## A screen of crystals of three elements for a chosen minimum direct gap

This search looks among 12 crystals of three elements for one whose minimum direct gap equals 2.24 eV, within 0.10 eV. Candidates are calculated one after the other with r2SCAN in GPAW. The following table gives the formation energy of the candidates, as obtained in earlier calculations.

| candidate | structure | formation energy (eV/atom) |
|---|---|---|
| ZnSnP2 | I-42d | -0.287 |
| Hf3Si3N8 | C2 | -1.340 |
| CsAu3S2 | P-3m1 | -0.567 |
| SiCO4 | P2_1 | -1.880 |
| Rb4SiO4 | P-1 | -2.122 |
| Y5InN6 | P2/m | -1.634 |
| InCu7O4 | C2/m | -0.463 |
| Ca3ZnO4 | Imm2 | -2.643 |
| ScTaO4 | C2/c | -3.429 |
| NaCuS | P4/nmm | -0.776 |
| CaSnN2 | R-3m | 0.028 |
| Tl3AsO3 | R3m | -0.902 |

Earlier results for crystals of three elements show that those with a higher formation energy mostly have a smaller minimum direct gap. The next candidate is chosen with this in mind. The first candidate is CaSnN2, with a calculated minimum direct gap of 1.39 eV. Since the value is too low, a candidate with a lower formation energy is chosen next. This is InCu7O4, whose formation energy is -0.463 eV/atom, and its result is 0.69 eV. The result for InCu7O4 moved away from the target, against the rule of thumb, so the formation energy is not all that decides the outcome. The search continues. Because the value is too low, the search turns to Hf3Si3N8, which has a lower formation energy (-1.340 eV/atom). The calculation gives 2.25 eV. The search is complete after three runs, because this crystal matches the target within the tolerance.